Finding the biaxial strain in the (100) plane that gives SiO2 (rutile) a chosen density

We asked at which biaxial strain in the (100) plane the density of SiO2 (rutile) reaches 4.332 g/cm³, to within 0.005 g/cm³, and answered this with BKS calculations in LAMMPS. Only the settings -1, -0.5, 0, +0.5 and +1 % are accessible in these calculations.

The search begins at +1 %, with a result of 4.310 g/cm³. At this point the value is too low. It is known that stretching a crystal usually lowers its density. Following this, we chose 0 %, which gives 4.362 g/cm³. A straight line through the last two runs reaches the target at about +0.58 %. The nearest available setting is +0.5 %, which gives 4.335 g/cm³. This is within the tolerance of the target, and the search ends here.

All of the runs described in this section are summarized below, in the sequence in which they were performed.

| strain (%) | density (g/cm³) |
|---|---|
| 1 | 4.310 |
| 0 | 4.362 |
| 0.5 | 4.335 |